# Screening effective electron masses of crystals that contain gallium

Which of 14 crystals that contain gallium has an effective electron mass of 0.154 mₑ, within 0.020 mₑ? Candidates are calculated one at a time with PBEsol in the unnamed code. Earlier calculations already give the band gap of every candidate, listed below.

```
candidate      structure  band gap (eV)
Ga5InP6             P3m1          0.843
AlGa2InAs4         P-4m2          0.379
YAl3Ga2N6             Cm          2.397
Y3ScGa2N6             Cm          1.737
AlGaIn2O6          P-6m2          1.805
AlGaI6O18             P3          3.121
Al2GaIn2B3P8          Pm          0.311
GaBO3               R-3c          4.164
AlGa2In3As2P4         Cm          0.677
ScGa2N3             Imm2          2.404
Sc3Al3GaB5N12       P31m          2.124
InGaZnO4             R3m          1.172
Ga6PN5                Cm          0.452
AlGa3In2N6            P1          1.321
```

Within crystals that contain gallium, earlier results mostly pair a larger band gap with a larger effective electron mass. The selection follows this. GaBO3 is calculated first and gives 0.575 mₑ. The result lies above the target, so the search moves to a smaller band gap. ScGa2N3, at 2.404 eV, gives 0.299 mₑ. The two most recent results, joined by a straight line, point to a band gap of roughly 1.479 eV. AlGa3In2N6, with 1.321 eV, is the nearest remaining candidate, and its calculation gave 0.145 mₑ. That matches the target within tolerance, and the search ends with this crystal.